We want the pressure that brings the lattice parameter a of Ge5Sn3 (Pm) to 6.02 Å, with a tolerance of 0.01 Å. To find it, we run calculations with PET-OMat-S in UPET 0.3.1 at several settings. Only the settings 0, 0.5, 1 and 2 GPa are open to us, so we work with these.

We start at 0 GPa. The result is 6.10 Å. So far the result is too high. Here it helps that pressure usually shortens the lattice parameters. Following that, we move to 1 GPa, which gives 6.06 Å. Using a linear estimate through the last two points gives about 2.00 GPa. The nearest setting is 2 GPa, and there the value is 6.02 Å. The result falls within the tolerance, so the search is finished after three runs.